**A screen of crystals that contain sodium for a desired longitudinal speed of sound**

The aim is to identify, among 12 crystals that contain sodium, one with a longitudinal speed of sound of 2.15 km/s within 0.10 km/s, and to this end the candidates are calculated one at a time with PET-OMAD-S in UPET.

For each of the candidates, the volume per atom is known from previous calculations, as summarised in the table that follows.

```
candidate,structure,volume per atom (Å³)
Na2HgSnSe3S,Cm,26.71
Na3SbS3,R3c,22.47
Na2Pd3Se4,Fddd,22.06
Na2MgSnSe3S,Cm,28.63
Na2In2SeS3,Cm,21.53
Na4SeS,P4/mmm,24.47
NaScS2,R-3m,19.66
Na2Te,antifluorite,31.80
NaHg2,P6/mmm,23.25
Cs3NaI4,Pm-3m,51.55
Na4H3I,Pm-3m,22.37
NaLi3S2,Pn-3m,17.52
```

For crystals that contain sodium, earlier results indicate that a larger volume per atom mostly comes with a lower longitudinal speed of sound. This relation is used to direct the search. The first candidate is Na3SbS3, and its longitudinal speed of sound is calculated to be 3.96 km/s. Since this is too high, a crystal with a larger volume per atom is taken next: Na2Te, with a volume per atom of 31.80 Å³, which gives 3.24 km/s. With the value too high, the next choice is Cs3NaI4, which has a larger volume per atom of 51.55 Å³ and gives 2.11 km/s. It follows that this is the crystal being looked for, found after three runs.